Search over the biaxial strain in the (001) plane for a target volume per atom of K3CoF6 (Fm-3m)

For K3CoF6 (Fm-3m), the biaxial strain in the (001) plane giving a volume per atom of 16.987 Å³ (within 0.060 Å³) is determined by a series of PBEsol runs in VASP 6.6.1. No settings other than 0, +1.5, +3 and +4.5 % were considered in the runs.

At +3 %, the first run yields 17.388 Å³.
It is known that stretching a crystal usually gives it more volume. As the current value is too high, +1.5 % is run next and gives 16.985 Å³.
The target is thus met within the tolerance after two runs.